The target is a volume per atom of 12.238 Å³ for Ti2N (I4_1/amd), within 0.030 Å³. To find the pressure that gives it, runs with PBEsol in VASP 6.6.1 were made. Runs are restricted to 0, 2.5, 5 and 7.5 GPa, and no intermediate settings can be computed.

With the first setting, 0 GPa, the value is 12.340 Å³.

Because pressure lowers the volume per atom, a value that is too high calls for a move toward 2.5 GPa. The run there gives 12.182 Å³.

The search ends without a match. Between 0 GPa and 2.5 GPa, which are neighbours among the available settings, the target of 12.238 Å³ is bracketed, yet both results miss the tolerance. The nearer one belongs to 2.5 GPa (12.182 Å³), and linear interpolation puts the target at about 1.6 GPa.